CoNiSi4 (Pmmn): mean nearest-neighbour distance against biaxial strain in the (100) plane

The mean nearest-neighbour distance of CoNiSi4 (Pmmn) should come to 2.3289 Å, within 0.0040 Å. Runs with MACE-MPA-0 in MACE search for the biaxial strain in the (100) plane that gives it. Runs are possible only at -3, -1.5, 0, +1.5 and +3 %.

The search starts at 0 %, which gives 2.3148 Å. The value so far is too low. Since stretching a crystal usually moves its atoms apart, the next run uses +1.5 %, which gives 2.3275 Å. The result is within tolerance, which ends the search after two runs.